Which of 9 crystals that contain oxygen has a shear modulus of 60 GPa, within 3 GPa? We calculated the shear modulus for one candidate at a time with PBEsol in SIESTA 5.4.2.

Earlier calculations give the formation energy of each candidate:

```
candidate,formation energy (eV/atom)
MgZnGa4O8 (F-43m),-2.063
CoPdSeO (R3m),-0.365
MgZnCdSnO4 (Pmmm),-1.458
K3IO (Pm-3m),-1.456
CaSO4 (F-43m),-2.130
ZrO2 (P4_2/mnm),-3.544
ZnPdPb2O6 (R3),-0.913
GaInO3 (P6_3/mmc),-1.819
BaSrZr2O6 (Fm-3m),-3.505
```

Among earlier results for crystals that contain oxygen, those with a higher formation energy mostly have a lower shear modulus, which guides the choice here.

First up is ZnPdPb2O6: its shear modulus comes out at 36 GPa. Below the target, hence a lower formation energy: GaInO3, with −1.819 eV/atom, gives 74 GPa. The last two results, taken on a straight line, point to a formation energy near −1.485 eV/atom. Next is MgZnCdSnO4, closest at −1.458 eV/atom. It gives 59 GPa. This is the crystal sought, so the search ends here.